The volume per atom is to be calculated, candidate by candidate, for 10 crystals of space group Aem2 until one matches 28.403 Å³ within 0.500 Å³. All runs use PBEsol in Quantum ESPRESSO. The mean atomic mass of each candidate is already known and listed below.

```
candidate  mean atomic mass (u)
InCuO                     64.79
In2HgSe4                 106.59
CaIn2Se4                  83.66
GaCuSiSe4                 68.18
Hg4Te2SeS                146.07
GaCd2AuO4                 69.44
GaCd2AgO4                 58.30
SiGe5Sn2                  78.58
In2CdSe4                  93.99
MgGePb2N4                 70.92
```

Earlier results for crystals of space group Aem2 show that a higher mean atomic mass mostly goes with a larger volume per atom, which guides the choice of candidates. First, InCuO is calculated, yielding 16.494 Å³. The result falls short of the target. We turn to In2CdSe4, whose mean atomic mass is higher at 93.99 u, and obtain 28.056 Å³. After two runs, this crystal is identified as the one sought.